The volume per atom of MgHgO2 (R-3m) as a function of strain along [0001] under uniaxial stress

The question is which strain along [0001] under uniaxial stress gives MgHgO2 (R-3m) a volume per atom of 13.49 Å³, within 0.01 Å³. Runs at several settings with rev-vdW-DF2 in VASP 6.6.1 answer it. For reference, the available settings are -1.2, 0, +1.2 and +2.4 %, and no others.

The search starts at 0 %, with a result of 13.56 Å³.

A value that is too high calls for a change of setting, and stretching a crystal usually gives it more volume. The next choice is -1.2 %, with a result of 13.49 Å³.

With this, the target of 13.49 Å³ is reached within the tolerance, and no further runs are needed.